We used VASP 6.6.1 with PBEsol to work out which biaxial strain in its plane gave Pt4SnSe10 (single layer) a mean nearest-neighbour distance of 2.5232 Å, allowing 0.0009 Å either way. Only the settings 0, +1, +2 and +3 % are admissible for the calculations.

The first run, at 0 %, gave 2.5106 Å. At this point the value was too low. We knew that stretching a crystal usually moves its atoms apart, so we moved to +1 %, which gave 2.5174 Å. We drew a straight line through the last two points, which hit the target near +1.9 %. We ran at +2 %, the closest setting we had, and got 2.5234 Å. That landed within the tolerance, which ended the search.